The question is at which strain along [100] under uniaxial stress the volume per atom of CoPt3Si3Ge (Pm) reaches 14.681 Å³, within 0.006 Å³. We answer it with PBE calculations in VASP. Each run must use one of the settings -1.5, -0.75, 0, +0.75 and +1.5 %. Other settings are not available.

We begin with +1.5 %, which yields 14.806 Å³.
Known from physics: stretching a crystal usually gives it more volume. With the current value too high, the search moves to +0.75 % and obtains 14.775 Å³.
A straight line through the two latest points gives about -1.52 %. We run the nearest available setting, -1.5 %, and get 14.679 Å³.
That is close enough to the target, and no further run is needed.